Searching among bromine-doped crystals for a target substitution energy

Calculations with r2SCAN+D3(BJ) in VASP 6.6.1 are used to identify which of 10 bromine-doped crystals has a substitution energy of 1.186 eV, to within 0.070 eV. They are done one candidate at a time. The table below lists the distance to the site's neighbours of every candidate, taken from earlier calculations.

```
candidate  crystal structure                      defect  mean distance to neighbours (Å)
WSeS                   P-3m1  Br-doped, cell of 24 atoms                            2.645
NbSe2                  P-6m2  Br-doped, cell of 36 atoms                            2.681
Ta2CuS4                 P3m1  Br-doped, cell of 28 atoms                            2.287
WMo3Se4S4                R3m  Br-doped, cell of 24 atoms                            2.654
W3MoTe8                 Pmm2  Br-doped, cell of 24 atoms                            2.617
HfTiSe4                P-3m1  Br-doped, cell of 24 atoms                            2.705
HfSnSe3S                P3m1  Br-doped, cell of 24 atoms                            2.883
HfSeS                   P3m1  Br-doped, cell of 27 atoms                            2.797
Mo2TeSe2S               P3m1  Br-doped, cell of 24 atoms                            2.643
WSnSeS3                 P3m1  Br-doped, cell of 24 atoms                            2.638
```

For bromine-doped crystals, earlier results indicate that a larger distance to the site's neighbours mostly goes with a lower substitution energy, and the choice of candidates is guided by this. Starting with Br-doped HfTiSe4, the substitution energy is found to be −0.487 eV. The result falls short of the target. The next candidate therefore has a smaller distance to the site's neighbours: Br-doped Ta2CuS4 (2.287 Å), which gives 1.132 eV. This crystal is therefore the one that was sought, and the search ends here.